At which biaxial strain in the (001) plane does the band gap of Li4ZrTiSi2O10 (P4mm) come to 3.383 eV, within 0.020 eV? We find out with RPBE in SIESTA. Before these calculations we relax all structures with PBEsol. Our data set gives results at -2.4, -1.2, 0, +1.2 and +2.4 % only.

We begin with +2.4 %. This gives 3.140 eV. With the first run placed at the extreme end of the range and its result too low, the search could only move in one direction. 0 % was therefore tried next, giving 3.313 eV. We draw a straight line through the last two results. It hits the target near -1.0 %. We run at -1.2 %, the closest setting, and get 3.385 eV. We are within the tolerance now, and the search stops after three runs.